The aim here is to find the pressure at which BaSrZr2O6 (Imm2) has a lattice parameter b of 8.07 Å, to within 0.01 Å. The runs were done with PET-OMat-S in UPET. Calculations are available only at the following settings: 0, 4, 8 and 16 GPa.

Starting from 0 GPa, the first result is 8.34 Å. The value so far is too high. Since pressure usually shortens the lattice parameters, the next setting to try is 8 GPa, which gives 8.19 Å. A straight line through the last two runs reaches the target at about 14.4 GPa. The nearest available setting is 16 GPa, which gives 8.07 Å. This is within the tolerance of the target, so the search stops here after three runs.

The runs described in this entry are summarised below, in the order in which they were run.

| pressure (GPa) | b (Å) |
|---|---|
| 0 | 8.34 |
| 8 | 8.19 |
| 16 | 8.07 |